The question here is the share of Al replaced by Ga at which the mean nearest-neighbour distance of AlAs (zinc blende) comes to 2.4837 Å, within 0.0005 Å. It is answered by calculations with PBE in GPAW 26.7.0. Calculations can be done at 0, 25, 50, 75 and 100 % and at no other setting.

The first run, at 25 %, gives 2.4849 Å. The result exceeds the target, and a single run gives no direction. A second run at 75 % yields 2.4882 Å. A straight line through the last two runs reaches the target at about 7 %. The nearest setting available is 0 %, which gives 2.4836 Å. This agrees with 2.4837 Å to within the tolerance, and the search is complete.